**Finding the strain along [001] under uniaxial stress that gives WO3 (ReO3 type) a desired mean nearest-neighbour distance**

At which strain along [001] under uniaxial stress does the mean nearest-neighbour distance of WO3 (ReO3 type) come to 1.8858 Å, within 0.0010 Å? We settle this by calculations with LDA in Quantum ESPRESSO 7.5. Calculations are available only at the following settings: -1.6, -0.8, 0, +0.8 and +1.6 %.

The search opens with a run at 0 %, which gives 1.8930 Å. With the result too high, we can rely on a simple physical fact: stretching a crystal usually moves its atoms apart. The setting that this suggests next is -1.6 %, and it gives 1.8789 Å. Drawing a straight line through the two most recent results, the target lies at roughly -0.82 %. At the nearest setting, -0.8 %, the result is 1.8860 Å. Since this agrees with 1.8858 Å within the tolerance, the search is complete after three runs.